**Search among crystals of three elements for a given Debye temperature**

This section looks among 13 crystals of three elements for one whose Debye temperature lies within 20.00 K of 327.26 K. Each candidate was calculated in turn with SevenNet-l3i5 in SevenNet.

I list below the volume per atom of the candidates, as known from earlier calculations.

| candidate | volume per atom (Å³) |
|---|---|
| CdPbF4 (P4/mmm) | 15.827 |
| TiMoN (I4_1md) | 12.242 |
| PNO (I2_12_12_1) | 12.928 |
| Sc5Al2N7 (C2/m) | 10.713 |
| Ta2Al3C4 (P6_3/mmc) | 11.342 |
| Zn3TeO6 (R3) | 11.252 |
| LuPd4P2 (P4_2/mnm) | 16.218 |
| Nb5Al2C3 (R-3m) | 14.138 |
| Cs4TlF5 (C2/m) | 27.472 |
| Al2CoIr (P4/mmm) | 12.524 |
| Ta3Si2Ge4 (C222) | 15.911 |
| Pt4SeS3 (Pm-3m) | 17.110 |
| NbRhIr2 (P4/mmm) | 15.127 |

Among crystals of three elements, a larger volume per atom has mostly gone with a lower Debye temperature in earlier results. This guided the choice of candidates.

I began with Pt4SeS3, which gave 188.13 K. The value was too low. Nb5Al2C3 has a smaller volume per atom (14.138 Å³) and gave 479.46 K. I estimated the required volume per atom at about 15.691 Å³ with a straight line through the last two points. CdPbF4, at 15.827 Å³, was the closest match left and gave 232.25 K. From the last two results, a linear estimate pointed to a volume per atom of about 15.178 Å³. Among the remaining candidates, NbRhIr2 was closest, with 15.127 Å³, and its result was 319.84 K. This crystal is the one that was sought, and the search ended after four runs.